Dependence of the mean nearest-neighbour distance of NiGe (Pnma) on biaxial strain in the (001) plane

The question addressed here is at which biaxial strain in the (001) plane the mean nearest-neighbour distance of NiGe (Pnma) comes to 2.357 Å within 0.001 Å. Calculations with PBE in CP2K provide the answer. Calculations are available only at the settings -3.6, -2.4, -1.2 and 0 %.

The opening run is made at -2.4 % and gives 2.350 Å. Physical reasoning fixes the next step. The present value is too low, and stretching a crystal usually moves its atoms apart, so the search continues with 0 %, giving 2.364 Å.

The last two runs, joined by a straight line, point to roughly -1.2 %. At -1.2 %, the closest setting that can be used, the result is 2.356 Å. With the result inside the tolerance, the search is complete after three runs.